## Selection from films that contain indium by surface energy

One candidate at a time, the surface energy of 9 films that contain indium is calculated with PET-MAD-S 1.6 in UPET 0.3.1 until one comes to 0.658 J/m², within 0.040 J/m².

Candidates and their mean nearest-neighbour distance, from prior calculations:

| candidate | crystal structure | film | mean nearest-neighbour distance (Å) |
|---|---|---|---|
| AlGa2InP4(010) | Cm | 7.8 Å | 2.351 |
| Al2InAs3(100) | I-4m2 | 6.1 Å | 2.485 |
| NaInSe2(11-20) | R-3m | 7.9 Å | 2.686 |
| Na3In2CoO6(010) | C2/m | 14.1 Å | 2.091 |
| AlIn3P4(11-20) | P3m1 | 8.1 Å | 2.448 |
| InAlN2(010) | Pna2_1 | 16.6 Å | 1.930 |
| LuInCu2(110) | Heusler | 7.0 Å | 2.762 |
| GaInN2(100) | Pmn2_1 | 8.4 Å | 1.954 |
| ScInTe2(11-20) | R-3m | 10.4 Å | 2.945 |

For films that contain indium, previous results link a larger mean nearest-neighbour distance to a lower surface energy in most cases, which informs the next choice.

First calculated: GaInN2(100), at 1.461 J/m².

The value is above the target, so AlIn3P4(11-20) comes next. Its mean nearest-neighbour distance, 2.448 Å, is larger, and its result is 0.664 J/m².

This is the crystal that was looked for, after two runs.